Among 14 films that contain lead, we look for a minimum direct gap of 2.390 eV, within 0.100 eV, and run r2SCAN in VASP on one candidate at a time. Each candidate already has a calculated mean nearest-neighbour distance, shown in the table.

| candidate | crystal structure | film | mean nearest-neighbour distance (Å) |
|---|---|---|---|
| MgPbS2(010) | Pmmn | 11.4 Å | 2.613 |
| Pb5SeS4(100) | C2/m | 18.5 Å | 2.834 |
| SnPbTeS(100) | Pmmn | 8.7 Å | 2.738 |
| CdPbSeS(11-20) | R3m | 6.1 Å | 2.579 |
| Ca2PbO4(010) | Pbam | 14.6 Å | 2.213 |
| PbSbAsO6(11-20) | P312 | 7.8 Å | 1.889 |
| Sn2Pb3Se4S(11-20) | R3m | 6.4 Å | 2.690 |
| MgPbSeS(11-20) | P-6m2 | 9.9 Å | 2.661 |
| PbF2(001) | P4_12_12 | 8.0 Å | 2.256 |
| SrPbTe2(110) | – | 9 Å, Pb at the surface | 3.155 |
| Pb2TeS(11-20) | R-3m | 10.9 Å | 2.914 |
| SnPb2Se3(100) | I4/mmm | 8.6 Å | 2.848 |
| Pb4TeSe2S(001) | C2/m | 14.2 Å | 2.849 |
| CdPbTeSe(11-20) | R3m | 4.3 Å | 2.700 |

Earlier work on films that contain lead shows the minimum direct gap mostly falling as the mean nearest-neighbour distance rises, so candidates with a larger mean nearest-neighbour distance are expected to have a smaller minimum direct gap.

We begin with SnPb2Se3(100), which gives 1.157 eV. Since the value lies below the target, we choose a smaller mean nearest-neighbour distance and calculate CdPbSeS(11-20) (2.579 Å), which gives 2.349 eV. CdPbSeS(11-20) meets the target with 2.349 eV, after two runs.